Which of the films that contain nitrogen has the wanted electron affinity

The task is to find, among 11 films that contain nitrogen, a crystal with an electron affinity of 3.69 eV, to within 0.05 eV. Each candidate is calculated separately with PBEsol in VASP. Earlier calculations provide a useful starting point. The table lists the band gap of every candidate.

```
candidate,crystal structure,film,band gap (eV)
CdGeN2(11-20),P3m1,6.6 Å,0.23
GaInN2(010),Cm,15.1 Å,0.78
YAl4N5(100),C2/m,13.0 Å,0.15
GaPN2O(010),Cm,8.8 Å,2.81
ScAl3In2N6(10-10),P31m,9.8 Å,1.65
TaNO(110),P2_1/c,7.0 Å,1.72
Ti2InN3(10-10),P-3m1,5.3 Å,0.87
AlGaIn4N6(010),Cm,15.3 Å,0.68
Al2AsN(010),Cm,7.1 Å,0.54
Ga5In3Sb2N10(11-20),–,"8 Å, Sb at the surface",1.34
SrSiN2(010),P2_1/c,7.3 Å,1.87
```

A trend from earlier results guides the choice. Among films that contain nitrogen, those whose band gap is larger mostly have an electron affinity that is smaller. The first candidate is SrSiN2(010), which gives 1.72 eV. The value is below the target. We therefore choose YAl4N5(100), which has a smaller band gap of 0.15 eV, and obtain 5.11 eV. A straight line through the last two results puts the target at a band gap of about 0.87 eV. Of the crystals left, Ti2InN3(10-10) comes nearest, with 0.87 eV. It gives 4.69 eV. That is too high, so next we pick a crystal with a larger band gap: TaNO(110), at 1.72 eV. It gives 3.71 eV. We are now within the tolerance, so this is the crystal the search was meant to find.